Which of 14 gallium-doped crystals has a substitution energy of 1.98 eV, within 0.09 eV? The substitution energy is calculated with MACE-MPA-0 in MACE 0.3.16, one candidate at a time. For each candidate, the change in volume per atom from earlier calculations is given in the table.

```json
[
  {"candidate": "Si3Sn", "crystal structure": "P-4m2", "defect": "Ga-doped, cell of 32 atoms", "change in volume (%)": -1.45},
  {"candidate": "TiSiO4", "crystal structure": "P321", "defect": "Ga-doped, cell of 36 atoms", "change in volume (%)": 4.52},
  {"candidate": "CuAuSnBi", "crystal structure": "P3m1", "defect": "Ga-doped, cell of 36 atoms", "change in volume (%)": -0.77},
  {"candidate": "Mo3Si", "crystal structure": "Pm-3n", "defect": "Ga-doped, cell of 32 atoms", "change in volume (%)": 0.47},
  {"candidate": "BeAu", "crystal structure": "P2_13", "defect": "Ga-doped, cell of 32 atoms", "change in volume (%)": -0.42},
  {"candidate": "Th3B2C3", "crystal structure": "P2/m", "defect": "Ga-doped, cell of 32 atoms", "change in volume (%)": 1.41},
  {"candidate": "SiGe5N8", "crystal structure": "I-4", "defect": "Ga-doped, cell of 28 atoms", "change in volume (%)": -0.07},
  {"candidate": "Al", "crystal structure": "fcc", "defect": "Ga-doped, cell of 27 atoms", "change in volume (%)": 0.22},
  {"candidate": "Si4Ge5Sn", "crystal structure": "Cm", "defect": "Ga-doped, cell of 30 atoms", "change in volume (%)": 0.56},
  {"candidate": "Zn2GeSnO6", "crystal structure": "R3", "defect": "Ga-doped, cell of 40 atoms", "change in volume (%)": 0.50},
  {"candidate": "AlIr", "crystal structure": "CsCl type", "defect": "Ga-doped, cell of 32 atoms", "change in volume (%)": 0.24},
  {"candidate": "NbCoSb", "crystal structure": "half-Heusler", "defect": "Ga-doped, cell of 24 atoms", "change in volume (%)": -1.17},
  {"candidate": "SiGeS4", "crystal structure": "I-4", "defect": "Ga-doped, cell of 30 atoms", "change in volume (%)": 0.97},
  {"candidate": "Al2CoNi", "crystal structure": "P4/mmm", "defect": "Ga-doped, cell of 32 atoms", "change in volume (%)": 1.82}
]
```

Since earlier results for gallium-doped crystals mostly pair a larger change in volume per atom with a higher substitution energy, the candidates are chosen accordingly.

1. The search begins with Ga-doped Zn2GeSnO6. Its substitution energy is 0.14 eV.
2. Being below the target, this calls for a larger change in volume per atom. Ga-doped Th3B2C3, at 1.41 %, gives 0.66 eV.
3. The result falls short of the target. The next candidate therefore has a larger change in volume per atom: Ga-doped Al2CoNi (1.82 %), which gives 1.94 eV.

This crystal meets the target of 1.98 eV within the tolerance, and the search stops.